I look for a lattice parameter a of 6.061 Å, within 0.040 Å, among 13 crystals of space group F222. The calculations are done with PBE+U in VASP 6.6.1, one crystal at a time. Each candidate comes with a known mean atomic mass, given in this table.

```
candidate	mean atomic mass (u)
Na4Cr3Fe3O12	28
RbK2Co2O4	38
Cs3Ni2O4	64
Li4V3Co3O12	25
Li4Sc3Mn3O12	24
Li4Mn3In3O12	33
Li4V3Mn3O12	24
Mn3Cr3Ag4O12	43
Mn5CdO8	37
Li4Mn3Cr3O12	25
Na4Mn3Cr3O12	27
V3Mn3Tl4O12	60
Li4V3Zn3O12	26
```

Earlier results for crystals of space group F222 show that those with a higher mean atomic mass mostly have a larger lattice parameter a. I use this to guide my choice. Starting with Cs3Ni2O4, I get 6.379 Å. Since the value lies above the target, I choose a crystal with a lower mean atomic mass. This is V3Mn3Tl4O12 (60 u), which gives 6.510 Å. This goes against the rule of thumb: V3Mn3Tl4O12 takes me further from the target. So the mean atomic mass is not the whole story, and I keep going. Since the value lies above the target, I choose a crystal with a lower mean atomic mass. This is Mn3Cr3Ag4O12 (43 u), which gives 6.068 Å. The result lies within the tolerance of the target, which makes this the crystal I wanted.